In this exercise, the strain along [0001] under uniaxial stress is varied until the uniaxial stress of ScNi6AsP3 (P-6m2) lies within 0.40 GPa of 2.35 GPa. The uniaxial stress is calculated with PET-OMAD-S in UPET 0.3.1. Runs can only be set up at the following settings: -2.4, -1.2, +1.2 and +2.4 %.

The search begins at +2.4 %, which gives 4.51 GPa. So far the result is too high, and it is known that more stretching needs more tensile stress. The search therefore continues with -1.2 % and obtains -2.28 GPa. Next, a linear estimate from the last two runs gives about +1.3 %, so the run is made at +1.2 %. It gives 2.26 GPa. That is close enough to 2.35 GPa to lie within the tolerance, so the search stops after three runs.

The table below lists every run described above, in the order in which they were made.

```
strain (%)  uniaxial stress (GPa)
2.4                          4.51
-1.2                        -2.28
1.2                          2.26
```